Calculations with MS2 in GPAW locate the pressure at which the lattice parameter a of HfC (zinc blende) comes to 4.981 Å, accepting a deviation of 0.005 Å. We compute this quantity only at 0, 4, 8 and 12 GPa.

The search begins at 0 GPa, which yields 5.018 Å. The value so far is too high. Since pressure usually shortens the lattice parameters, the next run uses 4 GPa, which gives 4.980 Å. The result meets the tolerance, and no further runs are needed.